## Tuning the mean nearest-neighbour distance of Ti2SiGe (P2_1/m) through the biaxial strain in the (001) plane

The aim is to find the biaxial strain in the (001) plane at which Ti2SiGe (P2_1/m) has a mean nearest-neighbour distance of 2.5130 Å, to within 0.0020 Å. The runs use PBEsol in the unnamed plane-wave code. The available settings are -0.5, 0, +0.5 and +1 %, and no others.

Run one is at 0 % and yields 2.5002 Å.

We are too low at the moment. Since stretching a crystal usually moves its atoms apart, +1 % is the sensible next step. It comes out at 2.5159 Å.

The target is crossed somewhere between 0 % and +1 %, so we try +0.5 %. The result is 2.5080 Å.

This search comes up empty. The results for +0.5 % and +1 %, which are next to each other, bracket 2.5130 Å, but neither is within the tolerance. +1 % gets closest, at 2.5159 Å. A straight line between them crosses the target at roughly +0.82 %.